# Target volume per atom among crystals of four elements

This search goes through 9 crystals of four elements to find a volume per atom of 13.915 Å³ within 0.500 Å³. The calculations use PBE in Quantum ESPRESSO, one candidate at a time.

For all candidates, the mean atomic mass is known in advance, as listed below.

| candidate | structure | mean atomic mass (u) |
|---|---|---|
| PdPtSiGe | Pm | 101 |
| GeSb2Te3Se | Imm2 | 111 |
| CrCoIrPb | F-43m | 128 |
| Cu3Ag3Au2Sn4 | P2/m | 115 |
| Na2TaNbO6 | C2 | 42 |
| Hf2TiSiO8 | Cmm2 | 47 |
| K4BiAsO5 | Amm2 | 47 |
| Li8SiGeO8 | Amm2 | 16 |
| Na2ZnSiO4 | Pc | 25 |

Earlier results for crystals of four elements show that those with a higher mean atomic mass mostly have a larger volume per atom. This guides the choice among the candidates.

1. The first calculation, for Li8SiGeO8, gives 9.508 Å³.
2. Since the value is too low, Na2TaNbO6 is taken next for its higher mean atomic mass of 42 u. The result is 13.998 Å³.

This crystal meets the target within the tolerance. The search is complete.